Minimum direct gap of Ge2SiN4 (I-42d) tuned by strain along [100] under uniaxial stress

The question was at which strain along [100] under uniaxial stress the minimum direct gap of Ge2SiN4 (I-42d) came to 2.534 eV, within 0.010 eV. This was answered by PBEsol calculations in GPAW. Geometry: relaxed with PBE prior to the calculations recorded here. The runs were limited to -3, -1.5, 0, +1.5 and +3 %. No other settings were possible.

A first calculation at 0 % gave 2.443 eV.

Since the value was too low and one run gave no direction, the next run was placed at -1.5 %. Result: 2.510 eV.

Right direction, too short a step. Continued to -3 %: 2.539 eV.

That met the target within the tolerance. The search was closed after three runs.

By interpolation between the runs, the setting for exactly 2.534 eV was about -2.74 %.